**Selecting from crystals of space group P4/mmm by longitudinal speed of sound**

Among 10 crystals of space group P4/mmm, one with a longitudinal speed of sound of 4.17 km/s (tolerance 0.10 km/s) is sought. Each candidate is calculated separately, PBEsol in GPAW. From earlier calculations, the mean nearest-neighbour distance of each candidate is known:

| candidate | mean nearest-neighbour distance (Å) |
|---|---|
| HfNbC2 | 2.26 |
| HgPd | 2.84 |
| LiFePt2 | 2.62 |
| CoNiSn2 | 2.69 |
| TaMoC2 | 2.20 |
| Ta2CuW | 2.73 |
| CsGeI2F | 2.84 |
| ScAlN2 | 2.15 |
| AlCo2W | 2.48 |
| MnPt | 2.68 |

In earlier results for crystals of space group P4/mmm, mean nearest-neighbour distance and longitudinal speed of sound mostly move in opposite directions: a larger mean nearest-neighbour distance goes with a lower longitudinal speed of sound. The next candidate is chosen on that basis. First candidate: MnPt, longitudinal speed of sound 4.38 km/s. Too high, so a crystal with a larger mean nearest-neighbour distance is next: CoNiSn2 (mean nearest-neighbour distance 2.69 Å). It gives 4.16 km/s. This crystal is the one that was looked for, and the search ends.